Task: tune the strain along [001] under uniaxial stress until GaP (zinc blende) has a volume per atom of 20.448 Å³, within 0.020 Å³. All runs are PBEsol in VASP. The available settings are limited to 0, +1.5, +3 and +4.5 %, and the answer must be sought among these.

First run at 0 %: 20.071 Å³. The value so far is too low. Since stretching a crystal usually gives it more volume, the next run uses +1.5 %, which gives 20.189 Å³.

Drawing a straight line through the last two points puts the target near +4.8 %. So next is +4.5 %: 20.443 Å³. +4.5 % does it, with 20.443 Å³. That is three runs in total.